Which of 13 crystals that contain strontium has a transverse speed of sound of 3.88 km/s, within 0.09 km/s? The transverse speed of sound was calculated for one candidate at a time with PET-OMat-S in UPET 0.3.1.

The table below gives, for each candidate, the volume per atom obtained in earlier calculations.

| candidate | volume per atom (Å³) |
|---|---|
| SrHfO3 (cubic perovskite) | 14.17 |
| BaSrZr2O6 (P4/mmm) | 14.86 |
| SrClF (P4/nmm) | 20.45 |
| SrIrAs (P6_3/mmc) | 23.89 |
| SrCaLiPt (Cm) | 30.30 |
| SrZrPI (R3m) | 27.54 |
| Sr6AlGaN6 (P-6) | 19.58 |
| Sr4TeSe3 (Pm-3m) | 33.10 |
| SrLi2 (cubic Laves) | 32.28 |
| SrNiSi2O6 (C2/c) | 11.84 |
| SrCaTe2 (P4/mmm) | 35.51 |
| SrMgZnN2 (P2/c) | 14.25 |
| SrCaZn4P4 (C2/m) | 20.20 |

Within crystals that contain strontium, the volume per atom and the transverse speed of sound have mostly moved in opposite directions in earlier results, those with a larger volume per atom having a lower transverse speed of sound. The next candidate is chosen accordingly.

1. The value obtained for SrCaTe2, the starting candidate, is 2.20 km/s.
2. To raise the result, a candidate with a smaller volume per atom is needed. SrClF, at 20.45 Å³, gives 2.45 km/s.
3. As the result falls short of the target, the search moves to a smaller volume per atom. The next candidate, SrNiSi2O6 (11.84 Å³), yields 3.90 km/s.

This crystal meets the target within the tolerance and is the one sought.